An elastic constant C12 of 42.35 GPa, within 4.00 GPa, is wanted from one of 11 crystals that contain silver. Calculations with SevenNet-l3i5 in SevenNet test the candidates one after another. Earlier calculations give the formation energy of each candidate:

| candidate | structure | formation energy (eV/atom) |
|---|---|---|
| AlNiAg | R3m | -0.08 |
| Al3CuAg | P3m1 | -0.07 |
| AlCoAg | R3m | 0.06 |
| CoAg | WC type | 0.47 |
| KAgMo2C2 | P-6m2 | 0.46 |
| Mn2AgPdAs2 | P-4m2 | -0.08 |
| AlGaAg2O4 | P-3m1 | -1.59 |
| Co2NiAg | I4/mmm | 0.31 |
| AlCo2Ag2Bi | P3m1 | 0.03 |
| CaAg2P2 | I4/mmm | -0.42 |
| Cs3K2AgSb2 | R-3m | -0.41 |

Earlier results on crystals that contain silver show formation energy and elastic constant C12 rising together in most cases. So a higher formation energy points to a higher elastic constant C12.

We start with AlNiAg, which gives 105.72 GPa.

The result exceeds the target, so a lower formation energy is needed. CaAg2P2 has -0.42 eV/atom and gives 41.04 GPa.

The target was 42.35 GPa, and this crystal meets it. We stop after two runs.